The candidates are 12 crystals of space group R3m, and the target is a minimum direct gap of 1.505 eV, within 0.080 eV. Calculations with PBEsol in GPAW treat them one at a time. The crystal structures had been relaxed beforehand with r2SCAN. Each candidate comes with a known mean atomic mass, listed here.

\begin{tabular}{lr}
\hline
candidate & mean atomic mass (u) \\
\hline
InAlSb2 & 96.33 \\
GeTe & 100.11 \\
AlInP2 & 50.94 \\
MgZnSeS & 50.18 \\
BaAsH & 71.09 \\
MgZnS2 & 38.45 \\
MgZnTe2 & 86.22 \\
Al2SbP & 51.67 \\
ZrTiPb2O6 & 64.95 \\
ZnCdSeS & 72.21 \\
GaBSbAs & 69.30 \\
MgZnSe2 & 61.91 \\
\hline
\end{tabular}

For crystals of space group R3m, earlier results link a higher mean atomic mass with a smaller minimum direct gap in most cases, which indicates where to look next.

The first candidate is MgZnSeS, with a minimum direct gap of 1.818 eV.

A value that is too high calls for a higher mean atomic mass, so MgZnSe2, whose mean atomic mass is 61.91 u, is calculated next, giving 1.532 eV.

This crystal meets the target of 1.505 eV, so the search ends after two runs.